Matching the band gap of Ge3SnTe4 (Cm) to a target by changing the biaxial strain in the (001) plane

At which biaxial strain in the (001) plane does the band gap of Ge3SnTe4 (Cm) reach 0.467 eV, within 0.006 eV? We answer this with r2SCAN calculations in VASP 6.6.1. Only the settings -1.5, -1, -0.5 and 0 % can be used.

The search begins at 0 %, which gives 0.552 eV. The first run was at an end of the available range, and the result came out too high. This leaves settings on one side only. The next choice is -1 %, which gives 0.465 eV. This lies within the tolerance. The search stops here, after two runs.